Matching a set pressure for Cu (fcc) by varying the volume per atom

Runs with BLYP+D4 in VASP 6.6.1 are used to determine the volume per atom at which Cu (fcc) has a pressure of 1.7 GPa, within 0.7 GPa. The settings open to calculation are limited to 11.339, 11.574, 12.047, 12.283 and 12.52 Å³.

The first run, at 11.574 Å³, gives -1.3 GPa.
At this stage the result is too low. It is known that a smaller volume means a higher pressure, so the search moved to 11.339 Å³, which gave 2.0 GPa.
This lies within the tolerance, so the search ends here.
By interpolation, a value of exactly 1.7 GPa corresponds to about 11.360 Å³.